Among 10 crystals that contain zinc, we looked for a band gap of 2.197 eV to within 0.100 eV, calculating one candidate at a time with r2SCAN in VASP. We did not relax the structures again. They had been relaxed earlier with PBEsol. The mean atomic mass was already known for every candidate and is listed below.

```
candidate           mean atomic mass (u)
ZnCo3NiCu3 (P-6m2)                 61.44
MgZnSiGeO6 (R3)                    28.64
MgZnGeO4 (Imma)                    32.33
Zn3Au (R-3m)                       98.28
MgZn4O5 (P6_3mc)                   36.58
ZnPbTe2 (R3m)                     131.94
Zn2GeSn2O8 (C2/m)                  43.75
LaZn2Pt3 (Cmmm)                   142.48
Zn3Ni10Si3 (Amm2)                  54.21
ZnAlPt6 (P4/mmm)                  157.86
```

Among crystals that contain zinc, a higher mean atomic mass had mostly gone with a smaller band gap in earlier results, and we chose candidates accordingly.

A first calculation for Zn3Ni10Si3 gave 0.000 eV. This was too low, so a crystal with a lower mean atomic mass came next: MgZnSiGeO6, whose mean atomic mass is 28.64 u. It gave 4.337 eV. From a linear estimate through the last two results, the target lay near a mean atomic mass of 41.26 u. Of the candidates left, Zn2GeSn2O8 came closest with 43.75 u. It gave 2.170 eV. It was within the tolerance, so this crystal was the one sought and the search stopped.